Target: an elastic constant C44 of 37.73 GPa, within 2.00 GPa. Candidates: 11 crystals of space group Fm-3m. Each is calculated in turn with PET-OMAD-S in UPET. For each candidate, the mean nearest-neighbour distance was calculated earlier. The table below collects these values.

```
candidate   mean nearest-neighbour distance (Å)
Cs2AgAsBr6                                2.897
Sr6ZrO8                                   2.338
Na6CdBr8                                  2.876
Rb2SeBr6                                  2.822
K2NaInF6                                  2.282
Sr6BiPN2                                  2.754
Zr8C7N                                    2.326
Cs2SnI6                                   3.137
Sr2RuH6                                   1.925
Cs2NaInF6                                 2.330
Rb2NaInF6                                 2.300
```

The choice of candidates relies on earlier results for crystals of space group Fm-3m. There, the elastic constant C44 mostly falls as the mean nearest-neighbour distance rises. Those with a larger mean nearest-neighbour distance mostly have a lower elastic constant C44.

1. The search starts with Sr6ZrO8. The calculated elastic constant C44 is 52.75 GPa.
2. Too high. The next pick is Sr6BiPN2, whose mean nearest-neighbour distance is larger, at 2.754 Å. It gives 38.79 GPa.

Its value meets the target of 37.73 GPa within the tolerance. The search stops with this crystal.